### Finding a crystal with a given mean nearest-neighbour distance among crystals that contain nickel

Our task is to find a crystal. It should have a mean nearest-neighbour distance of 1.8337 Å, within 0.0300 Å. The candidates are 13 crystals that contain nickel, and we calculate them one by one with PET-OMat-S in UPET.

Here are the candidates with their mean atomic mass. These values are known in advance.

```
candidate          mean atomic mass (u)
LuAlNiRe (F-43m)                    112
CdNi3O4 (Pm-3m)                      44
NbNiRuSi2 (I-4m2)                    62
TiNi2RuSi8 (P2/m)                    41
ZrNiGe2 (Pmn2_1)                     74
Mn2CoNi5 (Pmmm)                      58
AlCoNi (Cm)                          48
Ni6SiSe2 (I4mm)                      60
Zn2NiH4 (Cmmm)                       28
FeNi6 (C2/m)                         58
TiNiSi2Ge2 (C2)                      51
CoNiH2 (P4/mmm)                      30
Fe4NiCu2Pt (Amm2)                    76
```

We can use earlier results for crystals that contain nickel. In these, a higher mean atomic mass usually comes with a larger mean nearest-neighbour distance. So the mean atomic mass helps us choose.

Our first choice is NbNiRuSi2. For it we obtain 2.4249 Å. The result is above what we want. We turn to Zn2NiH4, which has a lower mean atomic mass of 28 u. Its calculation gives 1.6943 Å. By a straight line through the last two points, the target lies near 34 u in mean atomic mass. CoNiH2 (30 u) is nearest and gives 1.8411 Å. Here we have found the crystal we were looking for. No more candidates need checking.